We wish to identify which of 11 films with (010) faces comes within 0.07 eV of an ionisation energy of 6.12 eV. Each candidate is calculated separately in VASP 6.6.1 with TPSS. All structures had been relaxed beforehand, using r2SCAN.

The following table gives the band gap for every candidate. These values were obtained in earlier calculations.

| candidate | crystal structure | film | band gap (eV) |
|---|---|---|---|
| Li5AlO4(010) | Pmmn | 9.6 Å | 3.38 |
| Cd3SeS2(010) | Imm2 | 12.6 Å | 1.45 |
| GeSnO4(010) | Cmmm | 6.6 Å | 1.59 |
| In3SbAsP(010) | Imm2 | 8.9 Å | 0.72 |
| Pb5Se2S3(010) | Immm | 9.2 Å | 1.00 |
| CdSb(010) | Pbca | 8.3 Å | 0.73 |
| RbK2Cl3(010) | Immm | 6.4 Å | 5.16 |
| Sn3Te2Se(010) | C2/m | 13.1 Å | 0.60 |
| Al2InSb3(010) | Imm2 | 20.0 Å | 0.64 |
| CaLiN(010) | Pnma | 7.3 Å | 0.82 |
| MgZn2Se3(010) | Imm2 | 12.2 Å | 2.22 |

Earlier results for films with (010) faces show that those with a larger band gap mostly have a higher ionisation energy. We use this trend to guide our choice.

1. We begin with Sn3Te2Se(010). Its ionisation energy comes out as 4.46 eV.
2. The result falls short of the target. Following the rule of thumb, we move to a larger band gap and calculate MgZn2Se3(010), whose band gap is 2.22 eV. The result is 6.09 eV.

This is the crystal we were looking for, and the search ends here after two runs.